The task is to find, among 12 crystals with the zinc-blende structure, one whose density equals 2.411 g/cm³ within 0.200 g/cm³. Each candidate is calculated in turn with VASP 6.6.1 at the rSCAN level. The following table gives the mean atomic mass, already known, for every candidate.

| candidate | mean atomic mass (u) |
|---|---|
| ZnSe | 72.18 |
| BP | 20.89 |
| InSb | 118.29 |
| BeS | 20.54 |
| AlAs | 50.95 |
| HgTe | 164.09 |
| ZnO | 40.69 |
| GaSb | 95.74 |
| InBi | 161.90 |
| ScN | 29.48 |
| AlSb | 74.37 |
| TiC | 29.94 |

In earlier results for crystals with the zinc-blende structure, the mean atomic mass and the density mostly rise together: a higher mean atomic mass is accompanied by a higher density. The choice of candidates follows this trend.

The first crystal calculated is AlAs, with a density of 3.703 g/cm³.

Since the result is too high, a lower mean atomic mass is required. The candidate BeS (20.54 u) gives 2.378 g/cm³.

The search is ended here, since this crystal is the one sought. It was found after two runs.